Runs with PET-OMAD-S in UPET are used to find the pressure at which ScSb (rock salt) reaches a Grüneisen parameter of 1.49. A deviation of up to 0.02 is accepted. Calculations are available only at 0, 1.5, 3 and 4.5 GPa.

The search starts at 0 GPa. The result is 1.70.

A value that is too high came from the first run. That run used a setting at the end of the range. The remaining candidates all lie on one side. 1.5 GPa comes next. The result is 1.50. The result matches the target of 1.49 within the tolerance. No further run is needed.